We look for a crystal with a band gap of 5.70 eV, within 0.20 eV, among 13 crystals of space group R3, calculating one candidate after another with HSE06@PBE in GPAW. Before any of these values were calculated, the structures were relaxed using r2SCAN.

The candidates and their known values of mean atomic mass are these:

| candidate | mean atomic mass (u) |
|---|---|
| CsKGeH6O6 | 23.1 |
| Ag3SBr | 87.1 |
| CsKPbH6O6 | 32.1 |
| Al2GaInO6 | 33.5 |
| Ag3SI | 96.5 |
| Zr3Sn3N8 | 53.0 |
| LaLuYAlO6 | 52.6 |
| Si5Ge2SnC4 | 37.7 |
| HfZn2SnO6 | 52.4 |
| K6NbSbSe8 | 67.6 |
| Lu3Al4InO12 | 47.0 |
| Ag3SCl | 78.2 |
| LuAlGa2O6 | 43.7 |

For crystals of space group R3, past results indicate that the mean atomic mass and the band gap tend to move in opposite directions. A higher mean atomic mass therefore points to a smaller band gap, which informs the next choice.

Beginning with Al2GaInO6, we obtain a band gap of 4.99 eV.

That is too low, so the next candidate should have a lower mean atomic mass: CsKGeH6O6, with 23.1 u. It gives 5.77 eV.

This crystal is the one the search set out to find.